Which biaxial strain in the (001) plane gives HfWTe8 (P422) a density of 7.61 g/cm³, within 0.01 g/cm³? Runs with PBE in VASP are used to find it. Runs are available only at -2.25, -1.5, -0.75 and 0 %.

The first setting is 0 %. It gives 7.51 g/cm³. So far the result is too low. Because stretching a crystal usually lowers its density, the search moved to −1.5 %. That run gave 7.71 g/cm³. A linear estimate from the last two runs puts the target near −0.75 %. The closest setting is −0.75 %, which gives 7.61 g/cm³. This is within the tolerance of the target, so the search stops.